A crystal with a defect formation energy of 2.8 eV, within 0.1 eV, was searched for among 10 selenium vacancies. To this end, the defect formation energy was computed with VASP, using rev-vdW-DF2, for one candidate at a time.

The maximum shift of a host atom of each candidate, as known from earlier calculations, is listed in the following table.

```
candidate   crystal structure                                                defect  max. shift of a host atom (Å)
WMoTeSe3                 P3m1            Se vacancy (site 6 of 6), cell of 35 atoms                           0.09
W2Se3S                 Pmn2_1            Se vacancy (site 2 of 3), cell of 23 atoms                           0.14
Nb2WMoSe8                Pmm2  Se vacancy (next to 2 Mo and 1 Nb), cell of 23 atoms                           0.17
WMoTe2Se2                P3m1           Se vacancy (next to 3 Mo), cell of 23 atoms                           0.05
W2TeSe2S                 P3m1            Se vacancy (site 1 of 2), cell of 23 atoms                           0.15
Mo2Sn2Se7S               P3m1            Se vacancy (site 2 of 7), cell of 35 atoms                           1.64
MoTeSe                 P6_3mc                          Se vacancy, cell of 23 atoms                           0.06
Hf2TiSe6                 C2/m  Se vacancy (next to 1 Hf and 2 Ti), cell of 26 atoms                           0.38
NbWTe2Se2               P-6m2                          Se vacancy, cell of 23 atoms                           0.45
NbSe2                P6_3/mmc                          Se vacancy, cell of 23 atoms                           0.43
```

The choice of the next candidate was based on earlier results for selenium vacancies, according to which a larger maximum shift of a host atom is mostly accompanied by a lower defect formation energy. The first candidate was the Se vacancy in Mo2Sn2Se7S, for which a defect formation energy of 2.6 eV was obtained. This result is too low, so a crystal with a smaller maximum shift of a host atom was chosen next: the Se vacancy in NbWTe2Se2, whose maximum shift of a host atom is 0.45 Å. It gave 2.6 eV. As the value was too low, the Se vacancy in Nb2WMoSe8 was taken next because of its smaller maximum shift of a host atom of 0.17 Å. A value of 2.9 eV was obtained. Agreement within the tolerance was thereby obtained, and the search among the crystals was ended after three runs.